# Target effective electron mass across crystals that contain calcium

Among 14 crystals that contain calcium, one with an effective electron mass of 0.19 mₑ, within 0.02 mₑ, is sought. Each candidate gets a separate PBE+D3(BJ) calculation in SIESTA.

Earlier calculations provide these band gaps for the candidates:

| candidate | band gap (eV) |
|---|---|
| CaAlF5 (C2/c) | 7.1 |
| CaSnBi2O6 (R-3) | 2.4 |
| Ca2ZnF6 (Immm) | 5.3 |
| CaMg3H8 (Immm) | 2.7 |
| CaSnO3 (R-3) | 2.8 |
| CaZn3O4 (P-43m) | 1.6 |
| Ca2MgF6 (Immm) | 6.7 |
| CaCl2 (R-3m) | 5.1 |
| CaBrCl (P2/m) | 4.7 |
| CaCdSi2O6 (C2/c) | 3.5 |
| CaZn6CdS8 (P-42m) | 2.1 |
| Ca2BeF6 (Immm) | 6.1 |
| CaPbF4 (R-3m) | 4.7 |
| CaMg2Bi2 (P-3m1) | 0.6 |

Among crystals that contain calcium, earlier results link a larger band gap to a larger effective electron mass in most cases. The search uses this.

The search starts with CaCdSi2O6, which gives 0.41 mₑ. A smaller band gap should lower the result, so CaZn6CdS8 (2.1 eV) follows and gives 0.18 mₑ. This is the crystal the search was looking for.